**Maximum zone-centre phonon frequency without LO shift of crystals that contain bismuth: selection of a candidate**

The maximum zone-centre phonon frequency without LO shift of 13 crystals that contain bismuth is calculated one candidate after another with MACE-MPA-0 in MACE, until one is within 20.00 cm⁻¹ of 185.27 cm⁻¹. The following table gives the bulk modulus of every candidate. These values come from earlier calculations.

```json
[
  {"candidate": "Sr2SnBiP2 (P4mm)", "bulk modulus (GPa)": 36},
  {"candidate": "Ga6Bi5Sb (Pmm2)", "bulk modulus (GPa)": 45},
  {"candidate": "LaLuBiP (R3m)", "bulk modulus (GPa)": 67},
  {"candidate": "In2CdGeBi4 (I-42m)", "bulk modulus (GPa)": 32},
  {"candidate": "Ba4NaBi3O (I4/mcm)", "bulk modulus (GPa)": 24},
  {"candidate": "MgTiBi2O6 (R-3)", "bulk modulus (GPa)": 99},
  {"candidate": "AlGa3Bi3As (Pmm2)", "bulk modulus (GPa)": 44},
  {"candidate": "La2FeBiO6 (R-3)", "bulk modulus (GPa)": 93},
  {"candidate": "AgAuBi8 (C222)", "bulk modulus (GPa)": 50},
  {"candidate": "Ba2ScBiO6 (P4/mmm)", "bulk modulus (GPa)": 107},
  {"candidate": "NiPbBi2O6 (R3)", "bulk modulus (GPa)": 96},
  {"candidate": "Bi4SbBrO4 (C2/m)", "bulk modulus (GPa)": 67},
  {"candidate": "CaLiBi (half-Heusler)", "bulk modulus (GPa)": 30}
]
```

Earlier results for crystals that contain bismuth show that those with a higher bulk modulus mostly have a higher maximum zone-centre phonon frequency without LO shift. This was used to guide the choice.

The first calculation is for Ba2ScBiO6 and gives 566.94 cm⁻¹. The value is above the target, and Ga6Bi5Sb, with a lower bulk modulus of 45 GPa, is tried next. It gives 184.13 cm⁻¹. With this result the search is complete: this crystal is the one required.